# Finding the share of Se replaced by S that gives CdSe (zinc blende) a chosen mean nearest-neighbour distance

At what share of Se replaced by S is the mean nearest-neighbour distance of CdSe (zinc blende) equal to 2.541 Å, within 0.004 Å? PBEsol calculations in the unnamed plane-wave code give the answer. Calculations can be done at 0, 33.3, 66.7, 83.3 and 100 % and at no other setting.

Starting at 0 % gives 2.633 Å. Starting at the extreme setting left a value that is too high. Every remaining setting lies on one side. The next run uses 33.3 % and gives 2.561 Å. The direction holds, so the next run continues to 66.7 %. It gives 2.539 Å. That result is close enough to 2.541 Å. The search stops after three runs. By interpolation, 2.541 Å itself corresponds to about 63.7 %.

The runs, in the order in which they were carried out, are as follows.

```
share replaced (%)  mean nearest-neighbour distance (Å)
0                                                 2.633
33.3                                              2.561
66.7                                              2.539
```